Matching a target longitudinal speed of sound within a set of crystals of four elements

15 crystals of four elements are candidates. Goal: longitudinal speed of sound 7.889 km/s within 0.200 km/s. The longitudinal speed of sound of each is computed in turn with PBEsol in the unnamed plane-wave code.

Known mean atomic mass for all candidates:

```
candidate             mean atomic mass (u)
AlGa3InAs5 (R3m)                      72.6
CuBiPCl (Pmn2_1)                      84.7
Ti4Al3CoCu8 (P4/mmm)                  52.5
Ba3Na3BiP2 (P-6)                      83.5
K2ZrRuO6 (Fm-3m)                      36.6
SrY2CoO5 (Immm)                       44.9
AuPdSnSb (P3m1)                      136.0
AlGa3PN3 (Cm)                         38.6
Li3Co4Ni2Ge3 (Imm2)                   49.3
Zr2TaSiC4 (P3m1)                      54.9
TaWMoN3 (P3m1)                        83.8
KLaZrO4 (P4/nmm)                      47.6
GaAgSiSe4 (I-4)                       74.5
LiMg2InS4 (I-42m)                     37.3
In4SbAsP2 (Cm)                        89.7
```

Among crystals of four elements, a higher mean atomic mass mostly goes with a lower longitudinal speed of sound, according to earlier results. The search uses this.

1. Candidate 1, In4SbAsP2: longitudinal speed of sound 4.154 km/s.
2. That is too low. Next comes a crystal with a lower mean atomic mass: K2ZrRuO6, at 36.6 u. It gives 7.944 km/s.

This crystal matches the target of 7.889 km/s. The search ends after two runs.